Goal: among 13 crystals of two elements, find one with a shear modulus of 24.97 GPa within 3.00 GPa. Each candidate is calculated in turn with PET-OMat-S using UPET. Each candidate's mean nearest-neighbour distance, known from earlier calculations, is shown in the table.

| candidate | structure | mean nearest-neighbour distance (Å) |
|---|---|---|
| Co4Pd | I4/mmm | 2.4743 |
| Al3Cu | P4/mmm | 2.6633 |
| TaAs | rock salt | 2.6362 |
| PtSb | NiAs type | 2.7966 |
| LiAg2 | P-3m1 | 2.7661 |
| As3N5 | Imm2 | 1.8424 |
| V3S2 | R32 | 2.3100 |
| Fe3Sn | Fm-3m | 2.6020 |
| InPd4 | P-6m2 | 2.7719 |
| Pt4Mo | I4/m | 2.7512 |
| Co3Pd | R-3m | 2.5003 |
| Ru2W | P-3m1 | 2.6222 |
| AlN | rock salt | 2.0342 |

Earlier results for crystals of two elements show that those with a larger mean nearest-neighbour distance mostly have a lower shear modulus. This guides the choice.

First up: AlN, with a shear modulus of 187.53 GPa. Since the result exceeds the target, PtSb follows, with a larger mean nearest-neighbour distance of 2.7966 Å, and yields 23.76 GPa. This is the crystal that was looked for. It meets 24.97 GPa, and the search needed two runs.